The aim is to find, among 17 crystals that contain selenium, a crystal whose density is 4.9 g/cm³ within 0.1 g/cm³. Each candidate is calculated in turn with PET-OMat-S+D3(BJ) in UPET 0.3.1.

The mean atomic mass of each candidate is already known and is listed below.

| candidate | structure | mean atomic mass (u) |
|---|---|---|
| SrSe | rock salt | 83.3 |
| Bi2Sb2Te5Se | Pm | 137.8 |
| WMoTe2Se2 | Pmn2_1 | 115.5 |
| La2Se3 | R-3m | 102.9 |
| Bi2Te2Se | Cm | 150.4 |
| In4Se3S | Cm | 91.0 |
| BeCdSeS | R3m | 58.1 |
| Zr2Se3S | Cm | 75.2 |
| Ga6Se5S | Cm | 70.4 |
| Cd6Te2SeS3 | P31m | 92.1 |
| ZrSeS | P-3m1 | 67.4 |
| Re2MoSe4 | P1 | 112.0 |
| Pt2Sn2SeS7 | Cm | 77.6 |
| Ga8TeSe7 | P3m1 | 77.4 |
| W4SeS7 | Cm | 86.6 |
| Cd4HgTe2Se3 | Cm | 114.2 |
| Al3GaIn4Se6S2 | P3m1 | 71.7 |

Earlier results are available for crystals that contain selenium. They show that the density mostly rises with the mean atomic mass, so a higher mean atomic mass points to a higher density. This guides the selection.

Starting with WMoTe2Se2, the result is 8.3 g/cm³.

Too high a result calls for a lower mean atomic mass. The candidate ZrSeS, at 67.4 u, gives 4.9 g/cm³.

The crystal therefore meets the target. No further candidates were examined.